Task: find the strain along [001] under uniaxial stress that gave Al6CoRh3Ru2 (Pmmm) a density of 7.69 g/cm³, to within 0.01 g/cm³. The calculations were done with PBE in the unnamed code. Runs could be carried out only at -3, -2, -1 and 0 %, so the search was restricted to these settings.

Starting at -2 %, we found 7.73 g/cm³. Given a value that was too high, and given that stretching a crystal usually lowers its density, the search moved to 0 %. The calculation returned 7.65 g/cm³. The linear estimate from the last two runs was about -1.0 %. The closest setting available was -1 %, and it gave 7.69 g/cm³. This fell within the tolerance, so the search was complete after three runs.